This part concerns ZnCdO2 (P-4m2). Using PBEsol+SOC calculations in the unnamed code, I search for the biaxial strain in the (100) plane at which its mean nearest-neighbour distance is 2.0357 Å, give or take 0.0006 Å. For this question I am limited to the settings -1, -0.5, 0, +0.5 and +1 %, and I cannot place runs between them.

At -0.5 % I get 2.0269 Å. The value so far was too low. Since stretching a crystal usually moves its atoms apart, I moved to +0.5 %, on the side this points to, and obtained 2.0328 Å. The linear estimate from the last two runs is about +0.99 %. At +1 %, the nearest setting I can use, the result is 2.0355 Å. This is within the tolerance, so I stopped the search after three runs.